# A target band gap among crystals that contain chlorine

The aim is a band gap of 6.977 eV (within 0.200 eV) among 8 crystals that contain chlorine. HSE06@PBE calculations in GPAW 26.7.0 treat one candidate at a time. Prior to these calculations, the geometries were relaxed using PBEsol. Known values of mean atomic mass for all candidates are given in the following table.

| candidate | structure | mean atomic mass (u) |
|---|---|---|
| NaAgBrCl | R3m | 62 |
| Rb3Ge3I6Br2Cl | Cm | 95 |
| NaLi5Br2Cl4 | C2/m | 30 |
| Pb2ClF3 | R3m | 84 |
| Na4ClF3 | Pm-3m | 23 |
| Cs2Tl2BrCl5 | I4mm | 93 |
| LiTl2BiCl6 | P4/mmm | 84 |
| Cs2PtCl4 | P4/mmm | 86 |

Guided by earlier results for crystals that contain chlorine, in which a higher mean atomic mass mostly accompanies a smaller band gap, the search picks candidates accordingly.

1. First in line is Cs2Tl2BrCl5, with a band gap of 1.264 eV.
2. A lower mean atomic mass is needed, and Na4ClF3 (23 u) is calculated next, returning 7.574 eV.
3. Next comes NaLi5Br2Cl4, whose mean atomic mass of 30 u is closest to the linear estimate of 30 u. Its result is 6.460 eV.

The search concluded without a match. Based on the results obtained and the rule guiding the selection, the desired crystal should have a mean atomic mass between 23 u and 30 u, yet none of the remaining untried candidates falls within this range. The closest computed value, 6.460 eV, was found for NaLi5Br2Cl4.